The task is to find the biaxial strain in the (0001) plane that brings the mean nearest-neighbour distance of RbScO2 (P6_3/mmc) to 2.2870 Å, within 0.0030 Å, using r2SCAN in the unnamed plane-wave code. The runs available to us cover -4.5, -3, -1.5 and 0 %, and nothing in between.

We start at 0 % and get 2.3297 Å. With the value too high, and given that stretching a crystal usually moves its atoms apart, the next setting to try is -1.5 %. It gives 2.3127 Å.

Still short of the target after that step, so the next run goes further, to -3 %. It gives 2.2961 Å. Drawing a straight line through these two points, the target falls at roughly -3.8 %. We go to -4.5 %, the closest setting we can use, and get 2.2798 Å. Neither -4.5 % nor -3 % gets within the tolerance, even though 2.2870 Å lies between their results and they are neighbouring settings. So no setting fits. -4.5 % is the nearer one at 2.2798 Å, and a straight-line estimate gives about -3.8 %.